Aim: find the thickness of a film with (100) faces at which RuMo (C2) has a mean nearest-neighbour distance of 2.5642 Å, within 0.0050 Å. Method: PBEsol, run in VASP. Runs are possible only at 3.5, 7, 10.5 and 14 Å.

The first run, at 14 Å, gives 2.5743 Å. The first run used the setting at one end of the range, and its value was too high. Only settings on one side remain, so 7 Å is next. It gives 2.5164 Å. With the target between the results at 7 Å and 14 Å, the run at 10.5 Å comes next and gives 2.5630 Å. That is within the tolerance, so the search ends here.